For In2SbP (R3m), runs with PBE in Quantum ESPRESSO were used to locate the pressure that gives a volume per atom of 28.833 Å³ ± 0.200 Å³. Calculations are available only at the following settings: 0, 2, 4, 6 and 8 GPa.

A first calculation at 0 GPa gives 31.213 Å³. As pressure lowers the volume per atom, and the value obtained so far was too high, the search continued with 2 GPa. The result was 29.975 Å³.

From the last two points, a linear estimate puts the target at roughly 3.8 GPa. The nearest setting is 4 GPa, where the result is 28.967 Å³. The result is close enough to 28.833 Å³, so no further runs are needed. The search took three runs.